# Screening crystals of space group R3m for a set value of elastic constant C33

The goal is a crystal with an elastic constant C33 of 97.5 GPa, within 9.0 GPa, from among 12 crystals of space group R3m. Each candidate is computed separately using PET-OMAD-S in UPET. The table lists the volume per atom of each candidate, taken from earlier calculations.

| candidate | volume per atom (Å³) |
|---|---|
| TaZnSb2 | 28.8 |
| SiSn3C6 | 13.1 |
| Ti2Ta3Si2C3 | 12.8 |
| MgGeN2 | 12.0 |
| B5P3N2 | 9.3 |
| HfMoC | 13.9 |
| InBSbP | 21.4 |
| In5As3N2 | 22.7 |
| Al2PN | 15.0 |
| MgZn3HgS5 | 21.0 |
| Zn2TeSe | 25.2 |
| Si3Ge3Sn2 | 24.4 |

The choice is guided by earlier results for crystals of space group R3m. In these, a larger volume per atom mostly accompanies a lower elastic constant C33.

The search starts with MgGeN2, which gives 293.2 GPa. The value lies above the target. Next comes InBSbP, which has a larger volume per atom, namely 21.4 Å³, and gives 171.0 GPa. A linear estimate places the target at a volume per atom of about 27.1 Å³. Among those not yet calculated, TaZnSb2 comes closest with 28.8 Å³. It yields 78.4 GPa. A straight line through the last two results puts the target at a volume per atom of about 27.3 Å³. Of the remaining candidates, Zn2TeSe is nearest, with 25.2 Å³. It gives 100.0 GPa. The result matches the target of 97.5 GPa within the tolerance. This crystal is the one looked for.